The goal is a mean nearest-neighbour distance of 2.1210 Å, within 0.0010 Å, for Sc5Al3N8 (Pm). The setting to adjust is the biaxial strain in the (001) plane, and each run uses PET-OMat-S in UPET 0.3.1. Keep in mind that calculations are possible at -2.4, -1.6, -0.8 and 0 % only.

The search begins at 0 %, which gives 2.1359 Å.

So far the result is too high, and it is known that stretching a crystal usually moves its atoms apart. The search therefore continues with -1.6 % and obtains 2.1210 Å.

With this, the result is within the tolerance and we stop after two runs.